Finding the thickness of a film with (001) faces that gives ZnBi2O6 (P4_2/mnm) its target mean nearest-neighbour distance

We want the thickness of a film with (001) faces at which the mean nearest-neighbour distance of ZnBi2O6 (P4_2/mnm) comes to 2.089 Å, give or take 0.003 Å. Calculations with PBE in VASP should tell us. The settings available for runs are 5, 9.9, 14.9 and 19.9 Å, and only those.

Our first run is at 19.9 Å. It comes out at 2.097 Å. Too high at the very first setting, which was already at the edge of the range. So the search can only continue on one side, and 9.9 Å is the next stop. It returns 2.076 Å. With the target somewhere between 9.9 Å and 19.9 Å, we pick 14.9 Å from that range. It comes out at 2.090 Å. That is inside the tolerance, so the search stops here after three runs.